Finding a crystal with a given band gap among crystals of space group I-4

The task: among 13 crystals of space group I-4, find one with a band gap of 0.761 eV, give or take 0.100 eV. Each candidate is calculated separately with PBEsol, using VASP. Earlier calculations give the volume per atom for each candidate, as listed here.

| candidate | volume per atom (Å³) |
|---|---|
| GaPO4 | 15.07 |
| MgZnGaAgS4 | 20.86 |
| InAg2BSe4 | 22.83 |
| HfZn4SiO8 | 12.40 |
| HfSi5N8 | 10.47 |
| NbPS4 | 24.36 |
| ZnHgSiSe4 | 24.29 |
| BaW2PbO8 | 15.74 |
| Y2WSiO8 | 11.47 |
| Cd2GePbAs4 | 27.25 |
| BeSe4S | 21.09 |
| GaAuHg2Te4 | 31.97 |
| BaSrCaWO6 | 14.16 |

To choose the next candidate, we use a trend from earlier results for crystals of space group I-4: where the volume per atom is larger, the band gap is mostly smaller. First up is GaAuHg2Te4, with a result of 0.000 eV. Since the result is too low, Cd2GePbAs4 comes next. Its volume per atom of 27.25 Å³ is smaller. The calculation gives 0.000 eV. Being below the target, the result points to a smaller volume per atom. For ZnHgSiSe4 (volume per atom 24.29 Å³), the calculation gave 1.021 eV. The last two results define a straight line that meets the target at a volume per atom of around 25.04 Å³. The nearest remaining crystal is NbPS4 (24.36 Å³), which gives 0.000 eV. At this point the exercise has a clear outcome. Following the rule, the wanted crystal should have a volume per atom from 24.29 Å³ to 24.36 Å³, but no untried candidate lies in that interval. Of the crystals we did compute, ZnHgSiSe4 came nearest, with 1.021 eV. In all, the search took four runs.